**Adjusting pressure to reach a given mean nearest-neighbour distance in Co3PtSiS2 (R-3m)**

Goal: a mean nearest-neighbour distance of 2.2402 Å for Co3PtSiS2 (R-3m), within 0.0020 Å, set by pressure. All runs are PET-OMat-S calculations in UPET 0.3.1. The answer must come from runs at 0, 5, 10, 15 and 20 GPa, since these are the only settings that can be computed.

Starting at 0 GPa gives 2.2751 Å.

Pressure usually brings the atoms closer together. As the value is too high, 5 GPa is the next setting to try. It gives 2.2620 Å.

From a straight line through the last two points, the target lies near 13.3 GPa. At 15 GPa, the nearest setting, the result is 2.2404 Å.

With this result inside the tolerance, the search ends. It took three runs.

The table below lists all runs described above, in the order in which they were made.

| pressure (GPa) | mean nearest-neighbour distance (Å) |
|---|---|
| 0 | 2.2751 |
| 5 | 2.2620 |
| 15 | 2.2404 |